### A search over biaxial strain in the (001) plane for a chosen density of Si2GeO6 (C2)

Calculations with rigid-ion Morse in LAMMPS were used to determine at which biaxial strain in the (001) plane the density of Si2GeO6 (C2) came to 3.049 g/cm³, within 0.010 g/cm³. Only the settings -2, -1, 0, +1 and +2 % were available for the runs.

The first value obtained, at 0 %, was 3.019 g/cm³. The value so far was too low. Since stretching a crystal usually lowers its density, the next run used -1 %, which gave 3.074 g/cm³. No setting met the tolerance. The neighbouring settings -1 % and 0 % bracketed the target of 3.049 g/cm³, and the nearer result came from -1 %, at 3.074 g/cm³. Linear interpolation between them placed the target at about -0.5 %.